The question here is at which strain along [010] under uniaxial stress the transverse strain of Ta2Nb4AsP5 (Cm) reaches 0.677 %, within 0.060 %. We answer it with calculations using r2SCAN in VASP. Calculations are available only at the following settings: -2, -1, +1 and +2 %.

We start at -1 %, which gives 0.331 %. At this point the result is too low. It is known that a crystal that is stretched in one direction usually shrinks across it. The search therefore continues with -2 %, and the value becomes 0.655 %. That is close enough to the target of 0.677 %, and the search ends after two runs.